The question here is which of 9 single layers has an effective electron mass of 0.60 mₑ, within 0.01 mₑ. We calculate the effective electron mass one candidate at a time, with PBE in GPAW. The structures used here were relaxed beforehand with r2SCAN. Each candidate's band gap is known from previous calculations and is listed below.

| candidate | band gap (eV) |
|---|---|
| ZrSn2Se3S3 | 0.55 |
| VReTe4 | 0.62 |
| ZrSn2Se5S | 0.39 |
| VReSe4 | 0.98 |
| CdSnSe2 | 1.43 |
| ZrSn2S6 | 0.93 |
| CdSnS2 | 1.77 |
| CdSnTe2 | 1.05 |
| VReS4 | 1.09 |

Earlier results for single layers show that those with a larger band gap mostly have a smaller effective electron mass. This guides which candidate to try next.

We start with VReTe4, which gives 0.80 mₑ. That is too high, so we move to a crystal with a larger band gap: VReS4, at 1.09 eV. It gives 0.52 mₑ. A straight line through the last two results puts the target at a band gap of about 0.96 eV. Of the candidates left, VReSe4 comes nearest with 0.98 eV, and it gives 0.60 mₑ. This crystal meets the target within the tolerance. The search took three runs in total.